The question is at which share of Ga replaced by Al the lattice parameter a of GaN (P4_2/mnm) reaches 5.306 Å, within 0.009 Å. We answer it with r2SCAN calculations in the unnamed code. Only the settings 0, 25, 50, 75 and 100 % can be used here, so any value in between has to be judged from these runs.

Starting at 0 %, we obtain 5.468 Å.
Starting from an extreme setting, the first result was too high. Settings on that side are exhausted by definition, so we move inward to 25 %. The result there is 5.423 Å.
A linear estimate from the last two runs puts the target near 90 %. We run at 100 %, the closest available setting, and get 5.286 Å.
The runs at 25 % and 100 % fall on either side of the target. The next run, at 75 % between them, yields 5.332 Å.
No setting meets the tolerance. The target of 5.306 Å lies between the results for 75 % and 100 %, which are neighbours among the available settings, but neither is close enough. The closest is 100 %, at 5.286 Å. A straight line between the two results reaches the target at about 89 %.